Search for the pressure that sets the volume per atom of Si2Ge (Imm2)

For Si2Ge (Imm2), the pressure is sought at which the volume per atom equals 20.73 Å³ to within 0.02 Å³. Each run uses Tersoff in LAMMPS 22 Jul 2025. Calculations are available only at 0, 0.5, 1 and 2 GPa.

The search begins at 0 GPa, with a result of 20.85 Å³. The value so far is too high. Since pressure lowers the volume per atom, the next setting is 0.5 GPa, which gives 20.73 Å³. The result lies within the tolerance, so the search stops here.